The search covers 9 crystals that contain niobium and seeks a minimum direct gap of 3.37 eV, within 0.08 eV. Each step is one optB88-vdW calculation in CP2K. Relaxation of the structures was done first, with PBEsol.

The mean atomic mass of each candidate is already known:

| candidate | structure | mean atomic mass (u) |
|---|---|---|
| LiNbO2 | P6_3/mmc | 33.0 |
| LiNbO3 | P2_1/c | 29.6 |
| LiNbO3 | R3c | 29.6 |
| Na2TaNbO6 | P4/mmm | 41.6 |
| NaLiNb2O6 | R3 | 31.2 |
| TaNbO5 | P2_1/m | 50.6 |
| KLi4NbO5 | P-1 | 21.8 |
| TaNbAg2O6 | R-3 | 58.6 |
| Nb2ZnCdS7 | C2 | 53.5 |

Earlier results for crystals that contain niobium show that those with a higher mean atomic mass mostly have a smaller minimum direct gap. This guides the choice.

The first candidate is TaNbO5. Its minimum direct gap comes out as 2.78 eV.

To raise the result, the next crystal has a lower mean atomic mass: Na2TaNbO6, 41.6 u, giving 2.04 eV.

Against the rule of thumb, the result for Na2TaNbO6 lies further from the target. Mean atomic mass alone does not decide the outcome, and the search goes on. Since the value is too low, the next candidate has a lower mean atomic mass: LiNbO3 (P2_1/c), with 29.6 u. Result: 3.42 eV.

This crystal meets the target 3.37 eV, and the search ends.